### Search over biaxial strain in the (001) plane for a target effective hole mass of La4Y2O9 (C2/m)

Target: an effective hole mass of 1.569 mₑ (tolerance 0.020 mₑ) for La4Y2O9 (C2/m), to be reached by adjusting the biaxial strain in the (001) plane. Method PBEsol, code VASP. Runs are possible at -2.25, -1.5, -0.75 and 0 % only.

The first run, at 0 %, gives 1.888 mₑ. The value from the first run, taken at a range limit, exceeds the target. The search continues on the one open side with -1.5 %, which gives 1.567 mₑ. This meets the target: -1.5 % gives 1.567 mₑ. For exactly 1.569 mₑ, interpolation between the runs gives about -1.491 %.